Among 16 crystals that contain hydrogen, which one has a mean nearest-neighbour distance equal to 2.78 Å, to within 0.04 Å? We answer this by calculating the mean nearest-neighbour distance of candidates in turn, using MACE-MPA-0 in MACE.

The mean atomic mass of each candidate is already known and is given in the table below.

\begin{tabular}{lrr}
\hline
candidate & structure & mean atomic mass (u) \\
\hline
MgFePbH6 & F-43m & 32.60 \\
YBiH2O4 & Pm & 45.49 \\
TaNbH2O6 & R-3 & 37.19 \\
AuHO & Fddd & 71.33 \\
InBiH6 & P4/mmm & 41.23 \\
SrGaGeH & P3m1 & 57.75 \\
CrHO2 & I4/m & 21.25 \\
Sc2P3H3O9 & P6\_3/m & 19.40 \\
Rb2PtH6 & Fm-3m & 41.34 \\
Sr8Sb4H2O & I4/mmm & 80.40 \\
LaCeH6 & R-3m & 35.63 \\
BaLaBiH8 & C2 & 44.84 \\
YbH2 & Pnma & 58.36 \\
MgWH2O5 & P-1 & 32.24 \\
CuSiH2O4 & Pm & 19.71 \\
GaHO2 & Pnma & 25.68 \\
\hline
\end{tabular}

In earlier results for crystals that contain hydrogen, those with a higher mean atomic mass have mostly had a larger mean nearest-neighbour distance, so we choose candidates with this in mind.

Starting with YbH2, the calculation gives 2.26 Å. That is too low, so we turn to a crystal with a higher mean atomic mass: Sr8Sb4H2O, whose mean atomic mass is 80.40 u. It gives 2.78 Å. So this is the crystal we were seeking, and no further candidates need be examined.